The in-plane stress of YSc4In3N8 (Pm) should come to 6.9 GPa, within 0.7 GPa. I searched for the biaxial strain in the (001) plane that does this, using r2SCAN in VASP. Keep in mind that the settings are limited to -1.6, -0.8, +0.8 and +1.6 %.

The first run, at +0.8 %, gave 3.4 GPa.

So far the value is too low. Since more stretching needs more tensile stress, the next setting should be +1.6 %. It gives 6.7 GPa.

This lies within the tolerance of the target. The search took two runs.